A crystal with the wanted volume per atom among crystals that contain potassium

This entry follows a search through 11 crystals that contain potassium for a volume per atom of 35.4 Å³, within 0.9 Å³. Each candidate is calculated in turn with SevenNet-0, using SevenNet. The mean atomic mass is already known for every candidate and is listed below.

```
candidate,structure,mean atomic mass (u)
KPbAs,P4_2/mmc,107.07
KSnI2Br,P4/mmm,98.30
KNa2CoF6,Fm-3m,25.80
KBiO2,R-3m,70.02
KScNb2O6,I-42m,36.59
K2MnAgF6,Fm-3m,35.50
KScHf2O6,Pmm2,53.70
KYCu2O4,Amm2,39.89
KNaTa2O6,P4/mmm,52.00
KAuC2N2,R-3,48.02
KScNb2O6,P4/mmm,36.59
```

For crystals that contain potassium, earlier results point to a rule: a higher mean atomic mass usually means a larger volume per atom. That guides the choice of candidates.

A first calculation for KNa2CoF6 gives a volume per atom of 16.1 Å³. Since that is too low, we pick KBiO2, whose mean atomic mass is higher at 70.02 u. Its result is 18.0 Å³. Too low. We move to a higher mean atomic mass and try KPbAs (107.07 u), which gives 35.3 Å³. That fits, so the search stops with this crystal.